I wanted to know at which share of Ca replaced by Sr the maximum zone-centre vibration frequency of Ca (fcc) reaches 146.6 cm⁻¹, within 2.0 cm⁻¹. I answered this with calculations using PET-OMAD-S in UPET 0.3.1. Only the settings 0, 25, 50, 75 and 100 % are open to calculation here.

My first run was at 0 %, and the result is 167.5 cm⁻¹. The first run was at an extreme setting and gave a value that was too high. Only settings on one side of it remain, so I continued with 25 %, which gives 151.8 cm⁻¹.

The last step went the right way but not far enough, so I ran 50 %, further on. It gives 139.6 cm⁻¹. The search ends here without a match. 25 % and 50 % are neighbours among the available settings, and 146.6 cm⁻¹ lies between their results. Neither result is within the tolerance. Of the two, 25 % comes closest with 151.8 cm⁻¹. A linear interpolation places the target at about 36 %.

The table below lists all runs described above, in the order in which I made them.

| share replaced (%) | max. vibration at Γ (cm⁻¹) |
|---|---|
| 0 | 167.5 |
| 25 | 151.8 |
| 50 | 139.6 |